### Matching a required elastic constant C11 within a set of crystals that contain gallium

Among 12 crystals that contain gallium, the search looks for one with an elastic constant C11 of 53.3 GPa, within 7.0 GPa. Each candidate is calculated separately with r2SCAN in the unnamed code.

The following table lists the mean nearest-neighbour distance for each candidate, taken from earlier calculations.

| candidate | structure | mean nearest-neighbour distance (Å) |
|---|---|---|
| GaCuO2 | P6_3/mmc | 1.88 |
| LaGa3Rh | I4mm | 2.62 |
| GaInP2 | R3m | 2.41 |
| GaInAg2Te4 | I-4 | 2.70 |
| GaIn2SbAs2 | P3m1 | 2.61 |
| GaIn2P3 | P3m1 | 2.46 |
| AlGaInP3 | P3m1 | 2.39 |
| Al5GaP3N3 | P3m1 | 2.03 |
| AlGa2N3 | I-4m2 | 1.92 |
| Al2GaAs2P | P3m1 | 2.41 |
| Sc2GaCo | P4/mmm | 2.79 |
| AlGaPN | P3m1 | 2.03 |

The choice of candidate follows a trend from earlier results for crystals that contain gallium: where the mean nearest-neighbour distance is larger, the elastic constant C11 is mostly lower.

1. The first candidate is Al2GaAs2P, with an elastic constant C11 of 152.9 GPa.
2. Too high. The next candidate, GaInAg2Te4, has a larger mean nearest-neighbour distance of 2.70 Å and gives 57.4 GPa.

With this value inside the tolerance, the crystal is the one sought, and the workflow finishes after two runs.